We want to find the biaxial strain in the (100) plane at which Hf3Ti2N5 (C2/m) has an in-plane stress of -3.5 GPa, within 0.7 GPa. To find it, we use calculations with PBE, carried out in the unnamed code. Calculations are available only at the following settings: -1.5, -0.75, +0.75 and +1.5 %.

Our starting point is -1.5 %, which gives -7.5 GPa. The value so far is too low. Since more stretching needs more tensile stress, the next setting should lie on the side this indicates, so we try +0.75 %. It gives 3.5 GPa. From a straight line through the two most recent results, the target lies at about -0.68 %. So the next run is at -0.75 %, the nearest available setting. It gives -3.6 GPa. This lies close enough to the target, and we stop here.